The biaxial strain in the (10-10) plane is sought at which the mean nearest-neighbour distance of Zn2TeSe (P3m1) comes to 2.510 Å, to within 0.002 Å. Runs use PET-OMAD-S with UPET. Calculations are available only at -2, -1, 0, +1 and +2 %.

The first run, at 0 %, gives 2.491 Å.

The value so far is too low. Since stretching a crystal usually moves its atoms apart, the next run uses +1 %, which gives 2.500 Å.

A straight line through the last two runs reaches the target at about +2.1 %. The nearest available setting, +2 %, gives 2.509 Å.

This satisfies the tolerance. No more settings are tried.

Below is a list of all runs, in the order in which they were made.

| strain (%) | mean nearest-neighbour distance (Å) |
|---|---|
| 0 | 2.491 |
| 1 | 2.500 |
| 2 | 2.509 |